9 crystals of space group P-6m2 that contain tin are candidates. Target mean nearest-neighbour distance: 2.6364 Å, within 0.0400 Å. Each is calculated in turn with PBE in GPAW.

Candidates and their known mean atomic mass:

| candidate | mean atomic mass (u) |
|---|---|
| CdCu2Sn | 90 |
| In2AgAuSn2 | 129 |
| Cr3Fe3Sn2 | 70 |
| V4GeSn3H4 | 53 |
| Ni3SnBi | 101 |
| Cs4SnPBr3 | 102 |
| Cs4SnPI3 | 118 |
| Cs4SnPCl3 | 88 |
| Fe3Mo3Sn2 | 87 |

For crystals of space group P-6m2 that contain tin, earlier results link a higher mean atomic mass mostly to a larger mean nearest-neighbour distance, which guides the next choice. Run 1 is Cs4SnPCl3, with mean nearest-neighbour distance at 3.3216 Å. The result is too high, so V4GeSn3H4 follows, its mean atomic mass lower at 53 u. Result 2.1590 Å. By a straight line through the last two points, the target lies near 67 u in mean atomic mass. Cr3Fe3Sn2 (70 u) is nearest and gives 2.4783 Å. The last two results, joined by a straight line, reach the target at a mean atomic mass of approximately 78 u. The next candidate is therefore Fe3Mo3Sn2 (87 u), giving 2.6241 Å. This crystal lies within tolerance of the target, and the search is complete.